At which share of Te replaced by S does the density of BiSbTe3 (R3m) reach 6.06 g/cm³, within 0.08 g/cm³? Calculations with PBE+D3(BJ) in VASP 6.6.1 answer this. The choice of setting is restricted to 0, 33.3, 50, 83.3 and 100 %.

The first run, at 50 %, gives 6.61 g/cm³.

Too high, with no direction known from one run. A second run at 33.3 % gives 6.79 g/cm³.

Since the last step led away from the target, the search turns to 100 %, giving 5.78 g/cm³.

A linear estimate from the last two runs puts the target near 82 %. The closest setting available is 83.3 %, which gives 6.06 g/cm³.

The result is within the tolerance, so the search stops here, after four runs.

The runs above are tabulated in the order made.

```
share replaced (%)  density (g/cm³)
50                             6.61
33.3                           6.79
100                            5.78
83.3                           6.06
```